## Uniaxial strain along x and the shortest interatomic distance of Al2O3 (corundum)

For Al2O3 (corundum), the uniaxial strain along x is sought at which the shortest interatomic distance equals 1.868 Å, with a tolerance of 0.001 Å. The values are obtained from calculations with PBEsol in the unnamed plane-wave code. For this purpose, computations are limited to the values 0, +0.75, +2.25 and +3 %.

The first run, at 0 %, gives 1.861 Å. It is known that stretching a crystal usually moves its atoms apart. As the value at this stage is too low, the search proceeds to +0.75 %, which gives 1.863 Å. Although the previous step moved toward the target, it fell short. The search continues further at +2.25 %, which yields 1.868 Å. The result is therefore close enough to the target of 1.868 Å, and the search ends after three runs.